Calculations with PBEsol in VASP, done one candidate at a time, were used to find which of 12 crystals of space group I4/mmm has a mean nearest-neighbour distance of 2.082 Å, within 0.030 Å. Mean atomic mass is available for all candidates beforehand:

| candidate | mean atomic mass (u) |
|---|---|
| Nb2VCN2 | 46.1 |
| Ba4HfTi2SnO12 | 56.7 |
| Hf4Co4Si7 | 76.4 |
| Zr3Hf2N5 | 70.1 |
| Ba3Sc2O5F2 | 51.7 |
| Ti4NbN5 | 35.4 |
| Cs2Mg5Sn3 | 74.3 |
| InAu2 | 169.6 |
| LaAl4 | 49.4 |
| Au3Pt | 196.5 |
| SrO2 | 39.9 |
| AlFeCoNi | 50.1 |

In crystals of space group I4/mmm, the mean atomic mass and mean nearest-neighbour distance have mostly moved together in earlier results: a higher mean atomic mass, a larger mean nearest-neighbour distance. That is used to pick the next candidate.

1. The calculated mean nearest-neighbour distance of Cs2Mg5Sn3, the first candidate, is 3.129 Å.
2. The result is too high. SrO2, whose mean atomic mass is 39.9 u and so lower, gives 1.850 Å.
3. Linear estimate from the last two points: mean atomic mass about 46.1 u. Nearest candidate left: Nb2VCN2 at 46.1 u. Result: 2.100 Å.

This crystal meets the target within the tolerance. Total: three runs.